Adjustment of strain along [111] under uniaxial stress to reach a specified transverse strain for AlNi (CsCl type)

A target transverse strain of -0.193 % for AlNi (CsCl type), within 0.040 %, is approached by varying the strain along [111] under uniaxial stress, with each run computed using PET-OMAD-S in UPET 0.3.1. The search was confined to the discrete settings -2, -1, +1 and +2 %.

The search is started at -1 %, where 0.204 % is obtained.
The current value was too high. Given that a crystal that is stretched in one direction usually shrinks across it, a run at +2 % was carried out, and -0.414 % was found.
The target is estimated at roughly +0.9 % by a straight line through the last two points. The calculation is performed at the nearest available setting, +1 %, giving -0.209 %.
The tolerance is therefore satisfied, and the search was completed after three runs.

A complete list of the runs, in order of execution, is provided in the following table.

```
strain (%),transverse strain (%)
-1,0.204
2,-0.414
1,-0.209
```